# A search among crystals of four elements for a given mean nearest-neighbour distance

Calculations with PBEsol in VASP 6.6.1, one candidate at a time, are to find which of 12 crystals of four elements has a mean nearest-neighbour distance of 2.572 Å within 0.030 Å. The candidates and their known mean atomic mass are these:

```
candidate          mean atomic mass (u)
Zn2Hg4Te3Se3 (Pm)                   129
HfNbAl4C5 (R3m)                      40
Al2Ga2AsP3 (Fmm2)                    45
AlIn2B2P5 (R3m)                      43
Ga4In2As3P3 (Cm)                     69
TiCrAlC (P-6m2)                      35
AlInSbAs (P3m1)                      85
NaScMn4As4 (C2/m)                    59
MnFeNi3Pd3 (Pmm2)                    76
SmGa2FeNi (I-4m2)                    81
MgZnW2O8 (P2)                        49
SrScB4C4 (P4/m)                      22
```

Earlier results for crystals of four elements show that those with a higher mean atomic mass mostly have a larger mean nearest-neighbour distance. The choice of candidate follows this rule.

For SrScB4C4, the first candidate, the mean nearest-neighbour distance comes out as 1.753 Å. The result is too low, which points to a higher mean atomic mass. The next candidate is therefore AlInSbAs, with a mean atomic mass of 85 u, and it gives 2.561 Å. With this value inside the tolerance, the search is complete after two runs.